Sought: the biaxial strain in the (110) plane that gives TiAl8NiCu2 (P422) a mean nearest-neighbour distance of 2.5316 Å, within 0.0020 Å. All runs were made with PBEsol in VASP. No settings other than -2.4, -1.2, 0, +1.2 and +2.4 % were considered in the calculations.

A first run is made at 0 %. It gives 2.5088 Å. The next run used +1.2 %, which gave 2.5211 Å. This setting was chosen on the side indicated by physics, since stretching a crystal usually moves its atoms apart and the preceding value was too low. A straight line through the last two runs reaches the target at about +2.2 %. The nearest available setting is +2.4 %, which gives 2.5318 Å. With 2.5318 Å at +2.4 %, the target is reached. The search required three runs.